The task is to find the biaxial strain in the (0001) plane that gives Si3GeO8 (R-3) a band gap of 2.12 eV. The result may differ from the target by 0.08 eV. Each run uses rev-vdW-DF2 in CP2K 2026.2. The geometries come from an earlier relaxation with PBEsol, a separate method. The only settings that can be computed are -1.5, 0, +1.5 and +3 %.

The first setting tried is +3 %. The calculation gives 1.94 eV. The first run was made at a setting at one end of the range, and its value was too low, so only settings on one side remain. The next run therefore uses 0 %, which gives 2.79 eV. Since the target lies between the results at 0 % and +3 %, the search moves to +1.5 %. This gives 2.33 eV. Settings +1.5 % and +3 % sit next to each other in the range. Their results bracket the target of 2.12 eV. Yet both are outside the tolerance. We report +3 % as the closest, with 1.94 eV. A linear estimate between them gives about +2.3 %.

All runs from this section appear in the table below. They are given in the order in which they were made.

\begin{tabular}{lr}
\hline
strain (\%) & band gap (eV) \\
\hline
3 & 1.94 \\
0 & 2.79 \\
1.5 & 2.33 \\
\hline
\end{tabular}